Selecting one of the crystals of space group P4/mmm by its Debye temperature

The question here is which of 9 crystals of space group P4/mmm has a Debye temperature of 327 K, to within 9 K. I calculated the Debye temperature of the candidates one after another with PBEsol, using VASP 6.6.1.

Table 1 lists the mean nearest-neighbour distance of each candidate, taken from earlier calculations.

| candidate | mean nearest-neighbour distance (Å) |
|---|---|
| Li2ClF | 2.297 |
| NiPt2Re | 2.683 |
| Na2HI | 2.984 |
| Al3RhIr2 | 2.580 |
| FeNiPd2 | 2.619 |
| NbCoRu2 | 2.666 |
| KLaTi2O6 | 2.092 |
| CsMg4As2P | 2.777 |
| SrCuO2 | 2.109 |

Among crystals of space group P4/mmm, a larger mean nearest-neighbour distance has in earlier calculations mostly gone together with a lower Debye temperature, and I relied on this to choose the next candidate.

My first calculation was for CsMg4As2P, giving 279 K. The value falls short of the target. I therefore chose a candidate with a smaller mean nearest-neighbour distance, namely NbCoRu2 (2.666 Å), and obtained 489 K. A straight line through the last two results puts the target at a mean nearest-neighbour distance of about 2.752 Å. Of the remaining candidates, NiPt2Re comes closest, at 2.683 Å, and it gave 333 K. With this result inside the tolerance, I identified this crystal as the one sought.